Goal: find the biaxial strain in the (100) plane at which CdP2 (Pna2_1) has a minimum direct gap of 1.30 eV within 0.02 eV, using LDA calculations in GPAW. Relaxation of the structures had been done with HSE06 ahead of these runs. Sampling is restricted to -1, 0, +1 and +2 %, with nothing in between.

The search begins at 0 %, with a result of 1.59 eV. One point cannot show which way lowers the value, so a second run is made at −1 %: 1.69 eV. Moving away from the target calls for a reversal: +1 % yields 1.45 eV. From the last two results, a straight line suggests roughly +2.2 %. The nearest choice is +2 %, which gives 1.30 eV. The target of 1.30 eV is met within the tolerance, and the search is complete after four runs.